The question here concerns Y2Sc5GaN8 (P4/mmm): for what biaxial strain in the (001) plane is its density equal to 5.268 g/cm³, within 0.010 g/cm³? I address it with PBEsol, as implemented in the unnamed plane-wave code. The available data are limited to the settings -2, -1, 0, +1 and +2 %.

The run at 0 %, with which I began, gives 5.124 g/cm³. It is known that stretching a crystal usually lowers its density. With the current value too low, this points me towards -1 %, where the result is 5.196 g/cm³. From the last two runs, a linear estimate puts the target at roughly -2.0 %. At -2 %, the nearest available setting, the result is 5.270 g/cm³. The result falls within the tolerance, and three runs were enough to reach it.